Among 10 crystals of space group C2, the task is to find one with a band gap of 1.288 eV, within 0.100 eV. The band gap is calculated with WC in Quantum ESPRESSO, one candidate at a time. Before these calculations, the structures were relaxed with r2SCAN. Each candidate's mean atomic mass is already available and is shown in the table below.

<table>
<tr><th>candidate</th><th>mean atomic mass (u)</th></tr>
<tr><td>YScSi2O7</td><td>27.46</td></tr>
<tr><td>YInSi2O7</td><td>33.81</td></tr>
<tr><td>MgZnFe2F10</td><td>27.95</td></tr>
<tr><td>Mg2Cd2HgTe5</td><td>111.20</td></tr>
<tr><td>MgZnCo2F10</td><td>28.40</td></tr>
<tr><td>TaNb3As2P2</td><td>83.93</td></tr>
<tr><td>Mg2Cd2HgSe5</td><td>86.89</td></tr>
<tr><td>Cd2SiGeAs2P2</td><td>67.17</td></tr>
<tr><td>Ta2Nb4CN2</td><td>85.95</td></tr>
<tr><td>MgCdSi2As2P2</td><td>50.58</td></tr>
</table>

Earlier results for crystals of space group C2 show that those with a higher mean atomic mass mostly have a smaller band gap. This guides the choice of candidates.

A first calculation for Ta2Nb4CN2 gives a band gap of 0.000 eV.

That is too low. A candidate with a lower mean atomic mass is needed, so Cd2SiGeAs2P2 (67.17 u) comes next and gives 0.633 eV.

A linear estimate from the last two results places the target near a mean atomic mass of 47.74 u. The closest remaining candidate is MgCdSi2As2P2 (50.58 u), which gives 1.276 eV.

This crystal meets the requirement, and the search ends here.